Which of 12 crystals that contain oxygen has a density of 6.156 g/cm³, to within 0.200 g/cm³? We calculate the density one candidate at a time with rev-vdW-DF2 in VASP.

The known mean atomic mass of each candidate is given in the following table.

| candidate | structure | mean atomic mass (u) |
|---|---|---|
| CuO2 | Cmcm | 31.85 |
| Te3Se4O5 | Amm2 | 64.89 |
| ZnCdGe2O4 | Cm | 48.38 |
| ZnSn5O6 | P4mm | 62.91 |
| TaO2 | I4_1/amd | 70.98 |
| CdCu2Pb3O6 | P4mm | 79.76 |
| NiSnCl2O2 | Pmm2 | 46.72 |
| Cu2OF2 | C2/m | 36.22 |
| B2O3 | R-3c | 13.92 |
| NiPt3O8 | P-3m1 | 64.33 |
| CdCuSn2O4 | P4mm | 59.67 |
| MnSeO4 | Cmcm | 32.98 |

Earlier work on crystals that contain oxygen shows that their densities mostly grow with their mean atomic masses, so the mean atomic mass of a candidate is a fair guide to its density.

Our first choice is NiPt3O8, with a result of 9.436 g/cm³.

Too high, so we pick a lower mean atomic mass. For Cu2OF2, with 36.22 u, we get 5.128 g/cm³.

A linear estimate from the last two results places the target near a mean atomic mass of 42.93 u. The closest remaining candidate is NiSnCl2O2, with 46.72 u. It gives 4.499 g/cm³.

This goes against the rule of thumb, since NiSnCl2O2 moved away from the target. The mean atomic mass is clearly not the only factor, and the search goes on. Since the value is too low, we move to CdCuSn2O4, which has a higher mean atomic mass (59.67 u). The result is 6.064 g/cm³.

This is the crystal we were after, which ends the search after four runs.